For NaNbO3 (R3c), the minimum direct gap depends on strain along [0001] under uniaxial stress. The aim is a value of 2.76 eV, within 0.01 eV. The calculations are done with vdW-DF2 in SIESTA 5.4.2. The settings at which a calculation may be performed are restricted to -1.5, -0.75, 0, +0.75 and +1.5 %.

The first run is at 0 %. It gives 2.73 eV.

Too low so far. One point cannot show the trend. The next run is at +1.5 %, and it gives 2.78 eV.

A linear estimate from the last two runs points to about +0.90 %. The run at +0.75 % is the nearest possible. Its value is 2.76 eV.

The target is met within the tolerance. That ends the search after three runs.